Target: a volume per atom of 17.478 Å³ ± 0.010 Å³ for VMoSeS3 (P3m1). Setting varied: strain along [1-100] under uniaxial stress. Method: PBE+D3(BJ), run in GPAW. Only the settings -0.75, 0, +0.75 and +1.5 % are available for runs.

At 0 % the first run gives 17.556 Å³. So far the value is too high, and stretching a crystal usually gives it more volume. Hence the next run uses -0.75 %. Result: 17.477 Å³. This lies within the tolerance of the target, so no further run is needed. Total: two runs. For exactly 17.478 Å³, interpolation between runs gives about -0.741 %.